# The biaxial strain in the (001) plane at which Ni2TeCS2 (P2_1) reaches a target density

The aim was to find the biaxial strain in the (001) plane that brings the density of Ni2TeCS2 (P2_1) to 5.727 g/cm³, within 0.006 g/cm³. The calculations used PET-OMat-S in UPET 0.3.1. The calculations are limited to -1, -0.5, 0, +0.5 and +1 %.

The initial run at 0 % resulted in 5.665 g/cm³. So far the result is too low. It is known that stretching a crystal usually lowers its density. The search therefore moves to -1 %. There the value is 5.724 g/cm³. This lies within the tolerance of the target value. No further runs are needed.